# A target elastic constant C44 among crystals of four elements

The aim is to find, among 10 crystals of four elements, a crystal whose elastic constant C44 is 5.0 GPa within 1.0 GPa. Each candidate is calculated in turn with MACE-MPA-0 in MACE.

From earlier calculations, the volume per atom of every candidate is already known.

\begin{tabular}{lrr}
\hline
candidate & structure & volume per atom (Å³) \\
\hline
Zn3CdSe2S2 & R3m & 23.43 \\
BaFeCoAs2 & I-4m2 & 19.77 \\
MgSnAsP & R3m & 26.97 \\
Li4ZnAg2Sn & R3m & 16.95 \\
KLi2PS4 & I-42m & 21.88 \\
KMg2InS4 & I-42m & 25.91 \\
KSrIn3P4 & P-43m & 31.21 \\
CdSnPb4Te6 & P-3m1 & 33.77 \\
TaCr4CN4 & P3m1 & 8.77 \\
CaMgSO & R3m & 15.93 \\
\hline
\end{tabular}

The choice rests on earlier results for crystals of four elements, in which a larger volume per atom mostly comes with a lower elastic constant C44. The first candidate is BaFeCoAs2, and its elastic constant C44 comes out as 40.7 GPa. The result is too high. Next is KSrIn3P4, whose volume per atom is larger at 31.21 Å³, and it gives 4.7 GPa. Its result matches the target of 5.0 GPa within the tolerance, and the search stops after two runs.